Calculations with PBE+D3 in VASP 6.6.1 are run on 14 crystals that contain carbon, one after the other, until one has a mean nearest-neighbour distance of 1.713 Å within 0.020 Å.

Known values of the mean atomic mass for all candidates:

```
candidate           mean atomic mass (u)
Mg2Ge2SeC2S (Fmm2)                  41.1
LiC (Immm)                           9.5
MgGeSeC (Pmm2)                      47.0
SnC (zinc blende)                   65.4
KC (Immm)                           25.6
SiC (P6_3mc)                        20.0
SnH5CBr3N2 (Amm2)                   33.6
MgGeCS (Pmm2)                       35.3
HgSnCO (R3m)                        86.8
SiC (zinc blende)                   20.0
SnH5CI3N2 (Amm2)                    45.4
KC (I4_1/acd)                       25.6
SnH5CN2Cl3 (Amm2)                   22.5
SiC (wurtzite)                      20.0
```

The choice is guided by earlier results for crystals that contain carbon. In these, the mean nearest-neighbour distance is mostly larger where the mean atomic mass is higher.

The first candidate is HgSnCO. Its mean nearest-neighbour distance comes out at 2.108 Å.

The result exceeds the target. We move to MgGeSeC, with a lower mean atomic mass of 47.0 u, and get 2.159 Å.

Contrary to the rule of thumb, the result for MgGeSeC moved away from the target. The mean atomic mass is not the only factor here. We go on. To bring the value down, a crystal with a lower mean atomic mass is chosen. This is LiC (9.5 u), which gives 1.716 Å.

This is the crystal sought. The search ends after three runs.